The goal is a crystal with a shear modulus of 36 GPa, within 1 GPa, from a pool of 9 crystals of three elements. Calculations with PET-OMAD-S, run in UPET, check the candidates one by one.

The following table lists the mean nearest-neighbour distance of the candidates, known from earlier calculations.

| candidate | mean nearest-neighbour distance (Å) |
|---|---|
| Co3PdSi4 (R3) | 2.325 |
| Mg4Ag3Au (Im-3m) | 2.834 |
| Ga4InP5 (Imm2) | 2.371 |
| Cd2TeSe (P3m1) | 2.681 |
| GaCuSe2 (I-42d) | 2.394 |
| KNa3O2 (Pn-3m) | 2.513 |
| ZrHfV4 (Cm) | 2.647 |
| Al5Sb4As (Cm) | 2.600 |
| LiGa2Pt (Heusler) | 2.635 |

Among crystals of three elements, a larger mean nearest-neighbour distance has mostly gone with a lower shear modulus in earlier results, and the search uses this to pick candidates.

1. The search starts with Cd2TeSe, whose shear modulus turns out to be 13 GPa.
2. The value is below the target, so the next choice is GaCuSe2, with a smaller mean nearest-neighbour distance of 2.394 Å, and it gives 27 GPa.
3. The value falls short, which calls for a smaller mean nearest-neighbour distance. Next comes Co3PdSi4, with 2.325 Å, and it yields 90 GPa.
4. A straight-line estimate from the last two runs calls for a mean nearest-neighbour distance of around 2.384 Å. Next comes Ga4InP5, the nearest remaining candidate at 2.371 Å, which gives 40 GPa.

After four runs, the search stops here. The pattern in the data, together with the rule behind the search, places the wanted mean nearest-neighbour distance somewhere between 2.371 Å and 2.394 Å. None of the remaining candidates lies in that interval, and the best result so far is 40 GPa, for Ga4InP5.